Which of 15 crystals that contain aluminium has a band gap of 0.392 eV, within 0.080 eV? The band gap is calculated with PBE+D3(BJ) in GPAW 26.7.0 for one candidate at a time.

The table below lists the mean nearest-neighbour distance of every candidate, taken from earlier calculations.

| candidate | mean nearest-neighbour distance (Å) |
|---|---|
| Al2GePbI2 (P3m1) | 2.83 |
| AlAuPI (R3m) | 2.63 |
| Al2Ga5InSe8 (P3m1) | 2.49 |
| AlPSe2S2 (P-4) | 2.17 |
| AlCuI3Br (Cm) | 2.65 |
| Zn2Al2S5 (P-3m1) | 2.42 |
| AlAuNCl (R3m) | 2.09 |
| Li2AlGaI8 (I-42m) | 2.68 |
| Ga3AlAs4 (P3m1) | 2.46 |
| AlGaO3 (R-3) | 1.90 |
| AlAuSeS (Pmm2) | 2.52 |
| AlGa2As3 (I-4m2) | 2.46 |
| AlInSbP (P3m1) | 2.49 |
| AlGa2SbAs2 (P3m1) | 2.49 |
| AlBN2 (P-3m1) | 1.66 |

Among crystals that contain aluminium, a larger mean nearest-neighbour distance mostly goes with a smaller band gap, according to earlier results. The search uses this.

Starting with AlGa2SbAs2, the calculation gives 0.000 eV. That is too low. Next comes a crystal with a smaller mean nearest-neighbour distance: Zn2Al2S5, at 2.42 Å. It gives 0.377 eV. This crystal satisfies the search for 0.392 eV. Total: two runs.